### Finding the biaxial strain in the (0001) plane that gives LaAlH6 (R-3m) a target density

The task is to find the biaxial strain in the (0001) plane at which LaAlH6 (R-3m) has a density of 3.819 g/cm³, to within 0.007 g/cm³. The density is calculated with PBEsol in GPAW 26.7.0. Only the settings -0.5, 0, +0.5 and +1 % are available for the runs, so the answer has to be one of these.

The first run, at 0 %, gives 3.833 g/cm³.

The value so far is too high. Since stretching a crystal usually lowers its density, the next setting to try is +0.5 %, which gives 3.798 g/cm³. The closest result is the one for 0 %, at 3.833 g/cm³, but it is still outside the tolerance. The target of 3.819 g/cm³ lies between the results for the neighbouring settings 0 % and +0.5 %, and a straight line between those two results reaches it at about +0.20 %.